I wanted to find the share of Ge replaced by Si at which ZrGe3O8 (P2/m) had a volume per atom of 9.395 Å³, to within 0.040 Å³, and ran rigid-ion Morse calculations in LAMMPS to find it. The calculations could only be run at 0, 33.3, 66.7 and 100 %.

At 66.7 %, the first result was 9.672 Å³. Too high, and one point was not enough to know the direction. A second run at 0 % gave 10.219 Å³. The step had been in the wrong direction, so I turned around and ran 100 % on the other side. That gave 9.416 Å³. The result was within the tolerance, which ended the search after three runs.

For reference, these were all the runs, in the order they were done:

```
share replaced (%)  volume per atom (Å³)
66.7                               9.672
0                                 10.219
100                                9.416
```